# The pressure at which GaCu6Sb (Pmm2) attains a prescribed volume per atom

For GaCu6Sb (Pmm2), the pressure is to be found at which the volume per atom equals 12.3 Å³ within 0.1 Å³. To this end, a series of calculations is performed in VASP with PBEsol. Runs were possible at 0, 5, 10 and 15 GPa only, and the discussion below is confined to these settings.

The first calculation, at 0 GPa, gives 13.1 Å³. At 5 GPa, the calculation gives 12.7 Å³. This setting was selected because the preceding value was too high and because pressure lowers the volume per atom.

A straight line through the last two results reaches the target at about 10.0 GPa. The nearest available setting is 10 GPa, which gives 12.3 Å³. This lies within the tolerance, and the search therefore ends after three runs.